## Tuning the density of Ni4Si3Ge (Pm) by biaxial strain in the (001) plane

For Ni4Si3Ge (Pm), we need the biaxial strain in the (001) plane at which its density comes to 6.64 g/cm³ within 0.01 g/cm³. We find it with PET-OMat-S runs in UPET. Runs can only be done at -2.4, -1.2, 0, +1.2 and +2.4 %.

At 0 %, the first result is 6.51 g/cm³.
It is known that stretching a crystal usually lowers its density. As the current value is too low, the search moves to -1.2 % and obtains 6.57 g/cm³.
Linearly, the last two runs point to about -2.6 %. Running at -2.4 %, the nearest available, yields 6.64 g/cm³.
This lies within the tolerance of the target, so the search ends after three runs.